Problem: which of 12 films that contain lanthanum has an ionisation energy of 7.3 eV, within 0.1 eV? The ionisation energy is calculated with HSE06@PBE in GPAW 26.7.0, one candidate at a time. The crystal structures were relaxed beforehand with another method, PBE.

For each candidate, earlier calculations provide the band gap:

```
candidate          crystal structure                    film  band gap (eV)
LaNbSi2O8(100)                 I-4m2                  10.4 Å          4.263
LaAlO3(100)                   I4/mcm                   8.1 Å          5.535
LaLu2YO6(11-20)                    –   8 Å, Y at the surface          4.178
LaYO3(11-20)                    P3m1                   7.6 Å          4.274
LaAgO2(11-20)                   R-3m                   3.8 Å          4.046
LaAl2BiO6(100)                 I-42m                  10.7 Å          3.825
LaLuS3(100)                   P2_1/m                   6.9 Å          3.346
LaSO(110)                       Cmce                   8.2 Å          2.998
La2WO6(11-20)                    R-3                   9.6 Å          4.790
Na5La3Lu2O10(110)                  –  8 Å, Lu at the surface          3.548
NaLaSeO(11-20)                   R3m                  12.0 Å          2.618
LaOF(110)               half-Heusler                   8.2 Å          5.282
```

Among films that contain lanthanum, a larger band gap has mostly gone with a higher ionisation energy in earlier results, so the search uses this as a guide.

For LaSO(110), the first candidate, the calculation gives 4.4 eV. That is too low, so a crystal with a larger band gap comes next: LaAlO3(100), with a band gap of 5.535 eV. It gives 7.3 eV. Since this result meets the target within the tolerance, this crystal is the answer.